Finding the share of Pb replaced by Sn that gives MgPbSe2 (R-3m) a set volume per atom

At which share of Pb replaced by Sn would the volume per atom of MgPbSe2 (R-3m) come to 25.4 Å³, within 0.1 Å³? We answered this with PBE runs in Quantum ESPRESSO. The search was limited to the settings for which runs were possible, namely 0, 33.3, 66.7 and 100 %.

At 66.7 %, the first result was 24.9 Å³. The result fell short of the target. To find the direction, a second run followed at 33.3 %, which gave 25.1 Å³. The previous step fell short, so 0 %, further along, came next. It gave 25.4 Å³. The value was within the tolerance, which ended the search.